Among 11 crystals that contain magnesium, we look for a formation energy of -0.67 eV/atom, within 0.06 eV/atom. Calculations with r2SCAN+rVV10 in the unnamed plane-wave code handle one candidate at a time. Before any calculation, the mean atomic mass of every candidate is at hand:

```
candidate	structure	mean atomic mass (u)
Mg5TeSe3S	Imm2	51.81
MgMnSe2	P-4m2	59.30
MgPbSe2	P-6m2	97.36
Mg2Zn2Cd2Se5S	P3m1	69.26
Mg2ZnCd3Se5S	P3m1	73.18
MgZn2Te3	P3m1	89.64
MgHgI4	P-4m2	122.08
MgCO3	R-3c	16.86
MgZn4Te5	I-4m2	92.38
La2MgMnO6	R-3	45.31
MgZnTe2	I-42d	86.22
```

Among crystals that contain magnesium, a higher mean atomic mass usually goes with a higher formation energy. The search uses this as a guide. The search opens with MgMnSe2. Its formation energy is -1.19 eV/atom. The result is too low. The next pick is Mg2ZnCd3Se5S, with a higher mean atomic mass of 73.18 u. It returns -0.98 eV/atom. The last two results define a straight line. It reaches the target at a mean atomic mass of roughly 93.67 u. MgZn4Te5, at 92.38 u, is the nearest candidate left, and it gives -0.62 eV/atom. The result falls within the tolerance. This is the crystal the search set out to find.